### Finding a crystal with the right minimum optical phonon frequency among crystals of space group R3

Our goal is to find, among 13 crystals of space group R3, a crystal with a minimum optical phonon frequency of 97 cm⁻¹, to within 3 cm⁻¹. The minimum optical phonon frequency is calculated with SevenNet-0 in SevenNet, one candidate at a time.

The mean atomic mass is known for each crystal on the list:

| candidate | mean atomic mass (u) |
|---|---|
| MgZnGe2O6 | 33 |
| Li2TaPO6 | 32 |
| ZnPdPb2O6 | 68 |
| NiSnBi2O6 | 69 |
| Fe2RuBiO6 | 52 |
| Ga6AsP5 | 54 |
| ZnCdSn2O6 | 51 |
| Ba3CaMg2B3O9F3 | 35 |
| Co3IrSi3Ge | 66 |
| NbAgWO6 | 53 |
| KNaBi2O6 | 58 |
| CsTlPb2F6 | 87 |
| Sc2FeBiO6 | 45 |

We can use a trend from earlier results: among crystals of space group R3, when the mean atomic mass goes up, the minimum optical phonon frequency mostly goes down. So when the minimum optical phonon frequency should be lower, we pick a candidate whose mean atomic mass is higher. We start with ZnPdPb2O6, and its minimum optical phonon frequency comes out as 57 cm⁻¹. With the value below the target, NbAgWO6 is tried next for its lower mean atomic mass of 53 u. The result is 31 cm⁻¹. With NbAgWO6 we actually got further from the target, which the rule of thumb didn't predict. Clearly the mean atomic mass doesn't decide everything. As the result falls short of the target, Li2TaPO6, with a lower mean atomic mass of 32 u, is calculated next and gives 192 cm⁻¹. From the last two results, a straight line says we need a mean atomic mass of roughly 44 u. Among the remaining crystals, Sc2FeBiO6 is nearest with 45 u. Its result is 105 cm⁻¹. If we draw a straight line through the last two points, the target sits near a mean atomic mass of 46 u. The nearest remaining candidate is ZnCdSn2O6, at 51 u, which gives 98 cm⁻¹. That matches the target of 97 cm⁻¹, and we can stop after five runs.